**Locating the pressure at which Se2C (rutile) attains a target change in volume per atom**

Calculations with r2SCAN+rVV10 (unnamed code) are used to find the pressure that brings the change in volume per atom of Se2C (rutile) to −20.8 %, within 0.7 %. Calculations are available only at the following settings: 1.5, 3, 4.5 and 6 GPa.

The first setting, 1.5 GPa, yields −13.9 %. An extreme setting was tried first. Its result was too high, which leaves only the settings on one side of it. Of these, 4.5 GPa is run next and gives −24.9 %. A straight line through the last two runs reaches the target at about 3.4 GPa. The nearest available setting, 3 GPa, gives −20.5 %. As this is within tolerance of the target value, no further runs are needed.